So, for AgAu3 (Cu3Au type): which biaxial strain in the (001) plane brings its density to 16.281 g/cm³, to within 0.006 g/cm³? We'll work it out with PBE+SOC, using the unnamed code. Keep in mind that the choices are 0, +0.5, +1 and +1.5 %. We can't do a run at any other setting.

Starting at 0 %, we get 16.370 g/cm³. The value so far is too high, and we know that stretching a crystal usually lowers its density. That points us to +0.5 %, which gives 16.326 g/cm³. A linear estimate based on the last two runs says about +1.01 %. The nearest setting we have is +1 %, giving 16.285 g/cm³. This result meets the target within the tolerance, and with three runs made, we're finished.